In this example we search among 14 crystals of three elements. The goal is a mean nearest-neighbour distance of 3.053 Å, within 0.040 Å. We run r2SCAN+rVV10 calculations in the unnamed code, one candidate after another.

Here are the candidates with their mean atomic mass. These values are known in advance.

| candidate | structure | mean atomic mass (u) |
|---|---|---|
| NbPdSi | P-62m | 75.8 |
| Si4GeC3 | R3m | 27.6 |
| Y2Al8Co | P4/mmm | 41.1 |
| SrNiGe3 | I4mm | 72.8 |
| LaIO | P4/nmm | 93.9 |
| Ge2SnO6 | C222 | 40.0 |
| Co4SiGe | P-6m2 | 56.1 |
| ZnPbS2 | P-6m2 | 84.2 |
| Sc4AlN5 | C2/m | 27.7 |
| GaInSe2 | Cm | 85.6 |
| ZnCd2O3 | Imm2 | 56.4 |
| HfPbO4 | I4_1md | 74.9 |
| BaMnSb2 | I4/mmm | 108.9 |
| TiGeO4 | F-43m | 30.7 |

For crystals of three elements, a higher mean atomic mass mostly goes with a larger mean nearest-neighbour distance. Earlier results show this. It helps us pick the next candidate.

We start with ZnPbS2. The calculation gives 2.453 Å. The value lies below the target. The next candidate should have a higher mean atomic mass. BaMnSb2 has 108.9 u, and it gives 3.059 Å. This crystal is the one we wanted. The search ends after two runs.